### Search over biaxial strain in the (001) plane for a target strain normal to the plane in CuO (Cmce)

The question here is at which biaxial strain in the (001) plane the strain normal to the plane of CuO (Cmce) reaches -1.55 %, within 0.20 %. We answer it with calculations using r2SCAN+rVV10 in VASP 6.6.1. Results can be looked up for the settings -2.4, -1.2, +1.2 and +2.4 %, but not for any intermediate setting.

At -1.2 %, the first run gives 0.94 %. We know that a crystal that is stretched in a plane usually gets thinner across it. With the value too high, the next run uses +1.2 % and gives -0.79 %. From a linear estimate based on the last two runs, the target should lie at about +2.3 %. Running at +2.4 %, the closest available setting, gives -1.50 %. Since this is within the tolerance, the search is complete.